# Step by step: screening crystals that contain strontium for their longitudinal speed of sound

Which of 17 crystals that contain strontium has a longitudinal speed of sound of 5.34 km/s, within 0.20 km/s? We calculate the longitudinal speed of sound with MACE-MPA-0 in MACE, one candidate at a time. The table below gives the mean atomic mass of each candidate, which we know beforehand.

```
candidate        structure  mean atomic mass (u)
SrCa2BiP            P4/mmm                  81.5
SrTiSnPbO6        P4_2/mmc                  55.7
Sr2ZrTiO6             Amm2                  41.0
Ba2SrHf3O9           P-3m1                  69.4
SrCaAg4O4               C2                  62.3
BaSr2Ti3O9           P-3m1                  40.0
Sr4Pd8BiSbAs4P2       I4mm                  94.7
BaSrZr2O6             Pmm2                  50.3
SrNbRu2Si2            P4mm                  73.1
Sr4SeS3              Pm-3m                  65.7
BaSr2Ti3O9            P3m1                  40.0
SrCaZr2O6            Fm-3m                  40.6
SrZrRu2Si2            P4mm                  72.9
Ba2SrSn3O9            Cmmm                  57.5
BaSrZnTeO6           F-43m                  51.4
SrNb2PbO6            Fm-3m                  57.7
SrCaHf2O6             Pmm2                  58.1
```

Earlier results tell us something helpful about crystals that contain strontium: those with a higher mean atomic mass mostly have a lower longitudinal speed of sound. We let this guide the search.

To begin, we take BaSr2Ti3O9 (P3m1), which gives 6.18 km/s.

To bring the value down toward the target, we try BaSrZr2O6, with a higher mean atomic mass of 50.3 u. The result is 6.60 km/s.

With BaSrZr2O6, the search moved away from the target despite the rule of thumb. The mean atomic mass does not decide everything, and we continue. We are above the target, so we go to Sr4SeS3, whose mean atomic mass of 65.7 u is higher. This gives 4.79 km/s.

A linear estimate from the last two results suggests a mean atomic mass of about 61.0 u. Among the crystals still left, SrCaAg4O4 is nearest, at 62.3 u. Its result is 2.82 km/s.

Against our expectation, SrCaAg4O4 gives a result further from the target. Clearly more than the mean atomic mass matters here, and we carry on. We are below the target, so we go to BaSrZnTeO6, whose mean atomic mass of 51.4 u is lower. This gives 5.32 km/s.

We are now close enough to the target of 5.34 km/s, and this crystal is the one we wanted.